# The mean nearest-neighbour distance across crystals that contain cobalt and the search for a target value

The question: which of 13 crystals that contain cobalt has a mean nearest-neighbour distance of 2.47 Å, within 0.01 Å? The mean nearest-neighbour distance is calculated with PET-OMat-S in UPET 0.3.1, one candidate at a time.

The table gives the known mean atomic mass of each candidate:

```
candidate           mean atomic mass (u)
CoNi4Si10 (C2/m)                      38
Co2Cu2Ag (R-3m)                       71
Co4Ni3Cu5 (Pmm2)                      61
Co2NiSe4 (spinel)                     70
HfCoCu2Se4 (I-42m)                    85
HfCoNiRu (F-43m)                      99
ZrCo6SiGe5 (P-6m2)                    64
FeCo2Ni (P4mm)                        58
CoNi3 (P4/mmm)                        59
HfCoRuSi2 (Cmme)                      79
Fe2CoPt2Ir3 (Pmm2)                   142
Fe4CoNiPt2 (Amm2)                     91
MnCoNi3Pt3 (Pmm2)                    109
```

Earlier results on crystals that contain cobalt help here. Where the mean atomic mass is higher, the mean nearest-neighbour distance is mostly larger. The next candidate is chosen on this basis. The first candidate is Fe2CoPt2Ir3. Its mean nearest-neighbour distance comes out as 2.64 Å. Above the target, so we move to a lower mean atomic mass. HfCoNiRu (99 u) yields 2.64 Å. We are above the target. We pick a crystal with a lower mean atomic mass. That is FeCo2Ni, with 58 u, and it gives 2.47 Å. This crystal is the one sought. The search took three runs.